Question: at which strain along [110] under uniaxial stress does the transverse strain of LaAlO3 (cubic perovskite) reach 0.50 %, within 0.07 %? Answered with PBEsol calculations in GPAW. Runs are limited to -3, -1.5, +1.5 and +3 %.

First run at +3 %: -0.61 %. So far the result is too low. Because a crystal that is stretched in one direction usually shrinks across it, the search moves to -1.5 %. The result there is 0.34 %. Still short of the target. Going further, to -3 %, gives 0.70 %. The target of 0.50 % falls between the results of two adjacent settings, -3 % and -1.5 %. Both miss the tolerance, so the search stops without a match. The best available is -1.5 % at 0.34 %. A linear estimate places the target at about -2.2 %.